From a set of 14 crystals that contain potassium, a crystal with an effective hole mass of 0.27 mₑ is sought, with a tolerance of 0.06 mₑ. The effective hole mass is computed for one candidate at a time using PBE in SIESTA 5.4.2. Prior to these calculations, all structures were relaxed with PBEsol. The following table gives the minimum direct gap of each candidate, taken from previous calculations.

```
candidate    structure  minimum direct gap (eV)
KLaZr2O6          Amm2                    3.486
KSc2AgTe4         P2/m                    0.428
KSc2AgSe4         P2/m                    1.027
K5Br2Cl3          Immm                    4.866
KLaHf2O6         I-42m                    4.090
KLuS2             R-3m                    3.023
CsKScAgCl6      P4/nmm                    3.212
KAgSiO3           C2/c                    1.755
KSc2AgS4          P2/m                    1.322
K2TiMoO6          Amm2                    1.349
KHf2BiO6         I-42m                    2.420
KLiTaNbO6           R3                    2.644
RbKY2Cd2As4         Cm                    0.890
K2ScTlBr6        Fm-3m                    2.760
```

Among crystals that contain potassium, a larger minimum direct gap has mostly been found together with a larger effective hole mass in earlier results, and the search is directed accordingly.

Starting with K5Br2Cl3, the result obtained is 1.87 mₑ. This is too high, so a crystal with a smaller minimum direct gap is chosen next: KSc2AgS4, with a minimum direct gap of 1.322 eV. It gives 0.46 mₑ. Fitting a straight line to the last two points gives a minimum direct gap of roughly 0.844 eV for the target. Among the candidates left, RbKY2Cd2As4, with 0.890 eV, is closest. Its result is 0.40 mₑ. The value lies above the target. The search therefore moves to KSc2AgTe4, whose minimum direct gap of 0.428 eV is smaller, and obtains 0.25 mₑ. This crystal is therefore the one sought, and the search ends after four runs.